Our goal is a crystal with a maximum zone-centre phonon frequency without LO shift of 194 cm⁻¹, allowing 30 cm⁻¹ either way. There are 14 crystals of space group R3m to choose from, and each calculation, done with MACE-MPA-0 in MACE, covers one of them. Earlier calculations give the mean nearest-neighbour distance for each candidate, as listed here.

| candidate | mean nearest-neighbour distance (Å) |
|---|---|
| Sc4Al3N7 | 2.153 |
| ZrSi2GeO8 | 1.661 |
| GaInSbN | 2.199 |
| Hf4NiPt3Ge4 | 2.601 |
| CoPdRu2Si8 | 2.388 |
| In4SiPb | 2.952 |
| TiVC | 2.057 |
| BaZrO2 | 2.194 |
| BaTiS3 | 2.506 |
| ZnPbTeS | 2.668 |
| InBN2 | 1.709 |
| PbTiO3 | 1.993 |
| Ni2MoSi3 | 2.341 |
| TaNbMnCr3 | 2.576 |

For crystals of space group R3m, earlier results show the mean nearest-neighbour distance and the maximum zone-centre phonon frequency without LO shift mostly moving in opposite directions, so a larger mean nearest-neighbour distance suggests a lower maximum zone-centre phonon frequency without LO shift. That guides our choice.

The first candidate is PbTiO3. Its maximum zone-centre phonon frequency without LO shift comes out as 571 cm⁻¹.

Since the result exceeds the target, the next candidate has a larger mean nearest-neighbour distance. This is BaTiS3 (2.506 Å), which gives 344 cm⁻¹.

A linear estimate from the last two results suggests a mean nearest-neighbour distance of roughly 2.845 Å. We take In4SiPb, whose mean nearest-neighbour distance of 2.952 Å is nearest, and get 176 cm⁻¹.

That matches the target of 194 cm⁻¹, so the search ends with this crystal.